**Selecting from crystals of space group Cmmm by formation energy**

We look for a crystal among 13 crystals of space group Cmmm with a formation energy of -0.63 eV/atom, to within 0.09 eV/atom. Each candidate is calculated separately, using revPBE in SIESTA 5.4.2.

The table below lists the mean atomic mass of each candidate, which is already known.

```json
[
  {"candidate": "NbVO4", "mean atomic mass (u)": 34.64},
  {"candidate": "Ti2SnPb3O9", "mean atomic mass (u)": 65.34},
  {"candidate": "GeSnO4", "mean atomic mass (u)": 42.56},
  {"candidate": "ZrTi2Pb3O9", "mean atomic mass (u)": 63.50},
  {"candidate": "NbVS4", "mean atomic mass (u)": 45.35},
  {"candidate": "FeCoF4", "mean atomic mass (u)": 31.80},
  {"candidate": "MnFeF4", "mean atomic mass (u)": 31.13},
  {"candidate": "BaSr2Ti3O9", "mean atomic mass (u)": 40.01},
  {"candidate": "VWO4", "mean atomic mass (u)": 49.80},
  {"candidate": "TaIrO4", "mean atomic mass (u)": 72.86},
  {"candidate": "BaCa2Ti3O9", "mean atomic mass (u)": 33.67},
  {"candidate": "Y2MgNiAu", "mean atomic mass (u)": 91.56},
  {"candidate": "TiSiO4", "mean atomic mass (u)": 23.32}
]
```

Among crystals of space group Cmmm, a higher mean atomic mass has mostly gone with a higher formation energy in earlier results, and the search uses this to choose the next candidate. For the first candidate, Ti2SnPb3O9, the calculation gives -1.87 eV/atom. Too low, so we choose a higher mean atomic mass. The next candidate is Y2MgNiAu (91.56 u), which gives -0.57 eV/atom. Its result is within the tolerance, so the search stops here with this crystal as the answer.